# Tuning the density of Ti6AuIr (Pm-3) through the strain along [001] under uniaxial stress

To find the strain along [001] under uniaxial stress at which Ti6AuIr (Pm-3) attains a density of 8.58 g/cm³, within 0.01 g/cm³, we performed a series of PET-MAD-S 1.6 calculations with UPET. Since runs are possible only at -1.5, 0, +1.5 and +3 %, the answer is restricted to these values.

The first calculation, at 0 %, gives 8.69 g/cm³. It is known that stretching a crystal usually lowers its density. As the current result was too high, this pointed to +1.5 % as the next setting, and the run there gave 8.64 g/cm³. From a linear estimate through the previous two runs, the target should lie at about +3.3 %. The closest setting that can be used is +3 %, and it gives 8.58 g/cm³. This value lies within the tolerance, so the search was complete after three runs.